Among 9 crystals that contain zinc, we want one whose effective hole mass comes to 0.26 mₑ, within 0.02 mₑ. The calculations use PBE+D3(BJ) in SIESTA, one candidate at a time. The table below lists the band gap for each candidate, taken from earlier calculations.

| candidate | structure | band gap (eV) |
|---|---|---|
| MgZn3Cd2O6 | C2 | 0.671 |
| Mg2Zn2Cd2S5O | Cm | 1.362 |
| MgZn3Te2S2 | P3m1 | 0.620 |
| ZnSiN2 | R-3m | 2.434 |
| MgZnO2 | P-4m2 | 2.026 |
| Zn2BeHgTe4 | C2 | 1.086 |
| Mg2ZnHgTe3Se | Pm | 0.561 |
| MgZn3Se4 | Pmm2 | 1.663 |
| MgZn3O4 | Amm2 | 1.475 |

To choose well, we use what earlier results show for crystals that contain zinc, namely that a larger band gap mostly comes with a larger effective hole mass. We start with MgZn3O4. Its effective hole mass comes out as 0.79 mₑ. Since the result is too high, the next candidate should have a smaller band gap. We take MgZn3Te2S2 (0.620 eV) and get 0.27 mₑ. This crystal meets the target of 0.26 mₑ, so no more candidates need to be checked. In total the search took two runs.